To determine the biaxial strain in its plane at which PtS2 (single layer) attains a minimum direct gap of 1.862 eV, within 0.009 eV, a series of PBE calculations was carried out in CP2K 2026.2. Calculations are available only at 0, +1, +2 and +4 %, so the search is confined to these settings.

The value obtained at 0 %, the starting point, is 1.879 eV.

With the first run placed at one end of the range of settings and its result too high, the remaining candidates all lay on one side, and the following run, at +2 %, gave 1.762 eV.

Since the target falls between the values obtained at 0 % and +2 %, the setting +1 % is tried next, yielding 1.834 eV.

The neighbouring settings 0 % and +1 % enclose the target of 1.862 eV, yet both results miss it by more than the tolerance. The best available choice is therefore 0 %, which gives 1.879 eV. A straight line between the two results meets the target near +0.4 %.